## Searching over the strain along [001] under uniaxial stress for a target phonon-limited electron mobility at 300 K across the stress in InBN2 (P-4m2)

Here the aim is to adjust the strain along [001] under uniaxial stress until the phonon-limited electron mobility at 300 K across the stress of InBN2 (P-4m2) comes within 9 cm²/(V s) of 744 cm²/(V s). Each run is a calculation with r2SCAN in VASP 6.6.1. Mobilities combine HSE06 bands (VASP) with GGA electron–phonon couplings (Quantum ESPRESSO). The available settings are limited to -1.5, 0, +1.5 and +3 %, and the answer must be sought among these.

The first run, at +3 %, gives 808 cm²/(V s). Since the first run sat at the edge of the available settings and its value was too high, the remaining settings all lie on one side. Of these, 0 % is tried next and gives 715 cm²/(V s).

If we draw a straight line through the last two runs, it meets the target at roughly +0.9 %. We therefore take the nearest available setting, +1.5 %, and obtain 761 cm²/(V s). The search ends without a setting that meets the tolerance. The target of 744 cm²/(V s) lies between the results for 0 % and +1.5 %, which are neighbouring settings, but neither result is close enough. The closer of the two is +1.5 %, with 761 cm²/(V s). A straight line between the two results reaches the target at about +0.9 %.